### A target mean nearest-neighbour distance and where to find it among crystals of space group Amm2

The goal is a mean nearest-neighbour distance of 1.8236 Å, within 0.0300 Å, found among 15 crystals of space group Amm2. The mean nearest-neighbour distance of each candidate is calculated in turn with PET-OMAD-S in UPET 0.3.1. Already known for all candidates is the mean atomic mass, listed below.

```
candidate	mean atomic mass (u)
SrZrO3	45.37
Ca2InSb	79.18
CsRbCu2S4	59.21
TaNbAl6	54.47
TaCuTe3	125.46
Al2GaInP4	45.30
Au2PbSbP	150.77
Cu3AgPt2	114.78
TiAl4Mo	41.96
NbWSi4	64.85
Na3LiCr2O8	21.99
CaHfPt2	152.18
ZrSi3C4	27.94
YTaPb2O6	78.03
Ga4Sb3As	89.89
```

For crystals of space group Amm2, the mean atomic mass and the mean nearest-neighbour distance have mostly risen together in earlier results. So we pick candidates with that in mind. The first candidate is Al2GaInP4. Its mean nearest-neighbour distance comes out at 2.3826 Å. That is too high, so next is a crystal with a lower mean atomic mass. This is Na3LiCr2O8, at 21.99 u, and it gives 1.8172 Å. That fits the target of 1.8236 Å. The crystal is found after two runs.